We used UPET 0.3.1 with PET-OMat-S to work out which share of Ga replaced by Al gave Ga3In3Te2Se4 (single layer) a lattice parameter b of 20.9405 Å, allowing 0.0050 Å either way. Only the settings 0, 33.3, 66.7 and 100 % are admissible for the calculations.

The first run, at 66.7 %, gave 20.9697 Å.
The value so far was too high. One point could not tell us the direction, so a second run at 100 % was needed, and it gave 20.9435 Å.
That landed within the tolerance, which ended the search.